Question: which strain along [11-20] under uniaxial stress gives TiFe2 (P6_3/mmc) a density of 7.418 g/cm³, to within 0.004 g/cm³? Runs with VASP 6.6.1 at the PBEsol level settle it. We can run at 0, +1, +2 and +3 % and at no other setting.

The first run, at +3 %, gives 7.386 g/cm³. So far the result is too low, and stretching a crystal usually lowers its density. The search therefore moves to +1 %, with 7.443 g/cm³. A straight line through the last two runs reaches the target near +1.9 %. The nearest available setting, +2 %, gives 7.416 g/cm³. The result is within tolerance, which ends the search after three runs.